The question is at which share of Ga replaced by Al the Young's modulus of Ga5InN6 (Cm) reaches 261 GPa. A tolerance of 1 GPa is allowed. Calculations with PBEsol in the unnamed plane-wave code answer it. The search is limited to the settings 0, 20, 60, 80 and 100 %.

We start at 20 %. The result is 241 GPa. The value lies below the target. The direction is not yet known. So we try 80 %, which gives 258 GPa. The last step went the right way but not far enough. So the next run is at 100 %, further on. It gives 261 GPa. The target of 261 GPa is met within the tolerance. The search stops here.